**The pressure at which BiSbSe3 (R3m) reaches a given mean nearest-neighbour distance**

To find the pressure at which BiSbSe3 (R3m) has a mean nearest-neighbour distance of 2.8253 Å (within 0.0040 Å), calculations were run with vdW-DF-cx using SIESTA 5.4.2. Within this data set, results can only be looked up at 0, 2, 4 and 8 GPa.

The first setting tried is 0 GPa, and the result is 2.9039 Å.

The current value is too high, and pressure usually brings the atoms closer together. The search therefore moves to 2 GPa, which gives 2.8850 Å.

A linear estimate from the last two runs gives about 8.3 GPa. The next run is therefore at 8 GPa, the nearest available setting, and the result is 2.8263 Å.

This is within the tolerance, and the search ends after three runs.

For reference, every run mentioned so far is collected in the following table in the order it was carried out.

```
pressure (GPa)  mean nearest-neighbour distance (Å)
0                                            2.9039
2                                            2.8850
8                                            2.8263
```